The aim is to find the isotropic strain at which Li3N (P6/mmm) has a volume per atom of 10.86 Å³, within 0.04 Å³. Method: r2SCAN in the unnamed code. The search is limited to -2.23, -1.46, -0.74 and 0 %, as runs at other settings are not possible.

Starting at -2.23 % gives 10.17 Å³.
So far the result is too low. Because a stretched lattice has more volume per atom, the search moves to -0.74 %, which gives 10.64 Å³.
By a straight line through the last two points, the target lies at about -0.04 %. 0 % is the nearest setting and gives 10.88 Å³.
Close enough to the target. Search finished after three runs.